Among 11 films with (311) faces, we want the one that reaches a surface energy of 2.065 J/m², within 0.080 J/m². We compute the surface energy with EAM in LAMMPS, one crystal after another.

Here is the mean nearest-neighbour distance for each candidate, taken from earlier calculations.

\begin{tabular}{lrrr}
\hline
candidate & crystal structure & film & mean nearest-neighbour distance (Å) \\
\hline
CuAu3(311) & Cu3Au type & 6.0 Å & 2.63 \\
Nb(311) & bcc & 5.0 Å & 2.46 \\
Al(311) & fcc & 10.9 Å & 2.84 \\
Cu(311) & fcc & 9.7 Å & 2.51 \\
Au(311) & fcc & 3.7 Å & 2.66 \\
Ni(311) & fcc & 11.5 Å & 2.45 \\
Ag(311) & fcc & 12.2 Å & 2.85 \\
FeNi3(311) & Cu3Au type & 6.3 Å & 2.42 \\
Ru(311) & fcc & 11.5 Å & 2.69 \\
W(311) & bcc & 13.9 Å & 2.69 \\
Mg(311) & fcc & 6.8 Å & 3.14 \\
\hline
\end{tabular}

Earlier results for films with (311) faces show that those with a larger mean nearest-neighbour distance mostly have a lower surface energy. We use that to pick which candidate to try.

We start with Ni(311), and its surface energy comes out at 1.973 J/m². The result is below the target, so we go for a smaller mean nearest-neighbour distance. With FeNi3(311), at 2.42 Å, we get 2.054 J/m². That is the one we want, so we stop the search after two runs.